# Selecting a crystal from crystals that contain tantalum by its maximum zone-centre phonon frequency without LO shift

This part of the report searches 15 crystals that contain tantalum for one with a maximum zone-centre phonon frequency without LO shift of 211.5 cm⁻¹, within 30.0 cm⁻¹, and the maximum zone-centre phonon frequency without LO shift of each candidate is calculated in turn with MACE-MPA-0 in MACE.

The following table summarises the volume per atom of each candidate as known from earlier calculations.

```
candidate               volume per atom (Å³)
TiTa2Co8Mo (P3m1)                      12.53
TiTa2RuPb4O12 (I4/mmm)                 13.32
TaWSi2 (P4/mmm)                        15.71
Li2TaPO6 (R3)                           9.19
TaReTe2S2 (Imm2)                       23.27
Ta2CrN3 (P-62m)                        10.74
Zr2HfTa3N6 (Pmm2)                      11.48
Ta2Nb4C3 (Cm)                          13.97
TaInSi2O8 (I-4m2)                      10.98
Ta3Te4 (P6_3/m)                        25.83
Zr2TaNbN4 (P-6m2)                      11.39
Li2TaVO6 (R3)                          10.35
TaNb2Co8Mo (R3m)                       12.62
Ta5NbC6 (Cmmm)                         11.22
TaW2 (P-3m1)                           16.69
```

For crystals that contain tantalum, earlier results indicate that a larger volume per atom usually goes together with a lower maximum zone-centre phonon frequency without LO shift. This helped in deciding which candidate to try. The first candidate is Ta5NbC6, whose maximum zone-centre phonon frequency without LO shift comes out as 607.0 cm⁻¹. Since the result is too high, I chose a crystal with a larger volume per atom next, namely TaW2 (16.69 Å³), and it gives 193.9 cm⁻¹. Since this result lies within the tolerance, this crystal is the one being looked for, and the search was complete after two runs.